**Identifying a crystal with a specified Young's modulus among crystals that contain tungsten**

Which of 13 crystals that contain tungsten has a Young's modulus of 191.88 GPa, to within 5.00 GPa? To answer this, candidates are calculated one after another with SevenNet-0, using SevenNet 0.13.0.

The candidates and their mean nearest-neighbour distances, as known from earlier calculations, are summarised below.

\begin{tabular}{lr}
\hline
candidate & mean nearest-neighbour distance (Å) \\
\hline
Zr2V2WMo (C2/m) & 2.792 \\
Nb2W3 (C2/m) & 2.730 \\
BaSrCuWO6 (I-4) & 2.116 \\
WSiC2 (Pmc2\_1) & 1.900 \\
NbCo3Rh3W (P-4m2) & 2.627 \\
WMoO6 (P2\_1/m) & 1.854 \\
TiTaW2 (Cmm2) & 2.705 \\
Rh2W (Cmcm) & 2.703 \\
TaCo6W (P4/mmm) & 2.556 \\
GaWS4 (C2/m) & 2.344 \\
Cr3Pt2W3 (R32) & 2.504 \\
Zr2HfWSi4 (Pm) & 2.583 \\
W2MoSi6 (C222) & 2.561 \\
\hline
\end{tabular}

The choice among the candidates draws on earlier results for crystals that contain tungsten, in which those with a larger mean nearest-neighbour distance mostly have a lower Young's modulus. The search started from NbCo3Rh3W, for which the calculated Young's modulus is 138.59 GPa. Since the value falls short of the target, the next candidate was chosen with a smaller mean nearest-neighbour distance. This is GaWS4, at 2.344 Å, and the result was 73.32 GPa. The outcome for GaWS4 departs from the rule of thumb, as it moved away from the target. This shows that mean nearest-neighbour distance alone does not decide the matter. The search goes on. Since the value falls short of the target, the next candidate was chosen with a smaller mean nearest-neighbour distance. This is WMoO6, at 1.854 Å, and the result was 203.76 GPa. The last two results, taken on a straight line, point to a mean nearest-neighbour distance of approximately 1.899 Å. This is best matched among the remaining crystals by WSiC2, with 1.900 Å. The result was 194.09 GPa. As this agrees with the target of 191.88 GPa, the crystal in question is the one sought, found after four runs.